Finding a crystal with a given band gap among crystals that contain calcium

Here is the question. Which of these 9 crystals that contain calcium has a band gap of 1.11 eV, within 0.20 eV? We calculate the band gap one candidate at a time, with r2SCAN in VASP.

For each candidate, the mean atomic mass is already known. Here it is:

| candidate | structure | mean atomic mass (u) |
|---|---|---|
| CaH2 | Pnma | 14.03 |
| SrCaNb2O6 | Imm2 | 40.95 |
| Ca3ZnF8 | Pm-3m | 28.13 |
| BaCaZrTiO6 | F-43m | 41.25 |
| SrCaO2 | P4/nmm | 39.92 |
| BaCaZr2O6 | Cmcm | 45.59 |
| CaCuAs | I4_1md | 59.52 |
| Ca2TaN3 | C2/m | 50.52 |
| CaH2CClO3 | C2/m | 17.19 |

Here is a rule of thumb for crystals that contain calcium. When the mean atomic mass is higher, the band gap is mostly smaller. Earlier results support this, and we use it to choose.

1. First up is BaCaZr2O6, which gives 3.99 eV.
2. That is too high. So we want a crystal whose mean atomic mass is higher. We take CaCuAs, with a mean atomic mass of 59.52 u. It gives 0.00 eV.
3. Draw a straight line through the last two results. It puts the target at a mean atomic mass of about 55.64 u. Of the crystals left, Ca2TaN3 comes nearest, at 50.52 u. It gives 1.23 eV.

This meets 1.11 eV within the tolerance. So the search has found its crystal.